Density of K2TaNbO6 (Fm-3m) as a function of share of K replaced by Na

Task: find the share of K replaced by Na at which K2TaNbO6 (Fm-3m) has a density of 5.54 g/cm³ (tolerance 0.01 g/cm³). Method: SevenNet-l3i5+D3(BJ), in SevenNet 0.13.0. Runs can be made only at 0, 25, 50, 75 and 100 %.

Starting at 25 %: 5.64 g/cm³.

The value is too high. One run does not give the direction, so a second run follows at 75 %: 5.54 g/cm³.

This is within the tolerance, and the search ends.